We look for a crystal among 9 crystals that contain zinc whose shear modulus is 107.1 GPa, within 3.0 GPa. The shear modulus is calculated with rigid-ion Morse, using LAMMPS, for one candidate after the other. We start from the volume per atom of each candidate, which earlier calculations have already provided:

```
candidate	structure	volume per atom (Å³)
ZnSiO3	C2/m	9.59
MgZnSn4O10	Amm2	12.93
Mg3ZnGe2O8	R-3m	10.29
MgZnSi2O6	C2/c	11.11
MgZn6O7	Cm	11.72
CaTi2ZnO6	P4/mmm	11.28
Mg2Zn2Ge3SnO12	R3	10.20
Mg3Zn2O5	C2/m	9.34
CaZn2O3	I-4m2	13.58
```

In earlier results for crystals that contain zinc, the volume per atom and the shear modulus mostly move in opposite directions, so a larger volume per atom points to a lower shear modulus. This guides the choice.

1. The search starts with Mg3ZnGe2O8, which gives 86.4 GPa.
2. Since the result is below the target, we look for a smaller volume per atom. Mg3Zn2O5, at 9.34 Å³, gives 105.3 GPa.

The search ends here, as this crystal matches what we were looking for.